The aim was to find the strain along [001] under uniaxial stress at which the mean nearest-neighbour distance of CuAg (P4/mmm) reached 2.6954 Å, within 0.0020 Å. Calculations with r2SCAN in VASP were used. Runs were possible only at -3, -1.5, 0, +1.5 and +3 %.

A first calculation at 0 % returned 2.7148 Å.

The last value came out too high. As stretching a crystal usually moves its atoms apart, the appropriate side was clear, and -1.5 % produced 2.7046 Å.

A straight line through the last two runs reached the target at about -2.9 %. The nearest available setting, -3 %, gave 2.6959 Å.

The result fell inside the tolerance, so no further runs were made. The search took three runs.